**Selecting from crystals of three elements by Debye temperature**

The target is a Debye temperature of 306.8 K, within 20.0 K, among 14 crystals of three elements. Each candidate is calculated separately with r2SCAN in the unnamed code. For each candidate, the mean nearest-neighbour distance is known from earlier calculations:

| candidate | structure | mean nearest-neighbour distance (Å) |
|---|---|---|
| Ti2Ni3S2 | R-3m | 2.2847 |
| CoRu5Sn6 | C2/m | 2.6629 |
| MnGaCo2 | Heusler | 2.4581 |
| VWN2 | P-6m2 | 2.1168 |
| MgCr2O4 | I4_1/amd | 1.9725 |
| Ta4NiPt | I422 | 2.6216 |
| YPtBi | half-Heusler | 2.9026 |
| CoPtCl6 | R-3 | 2.3601 |
| TaVN2 | Imm2 | 2.1162 |
| Ti3Al2W3 | R32 | 2.5680 |
| PaInRu2 | Heusler | 2.8799 |
| AlCo2Mo | P4/mmm | 2.4743 |
| Sc5InN6 | P-3m1 | 2.2547 |
| BaCu2S2 | I4/mmm | 2.5655 |

In earlier results for crystals of three elements, mean nearest-neighbour distance and Debye temperature mostly move in opposite directions, a larger mean nearest-neighbour distance coming with lower values of Debye temperature. The next candidate is chosen accordingly.

The search starts with Ti3Al2W3: 357.3 K. The value is too high, so Ta4NiPt is tried next for its larger mean nearest-neighbour distance of 2.6216 Å. It gives 332.6 K. This is more than the target, which points toward a larger mean nearest-neighbour distance. CoRu5Sn6, with 2.6629 Å, gives 317.4 K. That meets the target of 306.8 K, and the search stops after three runs.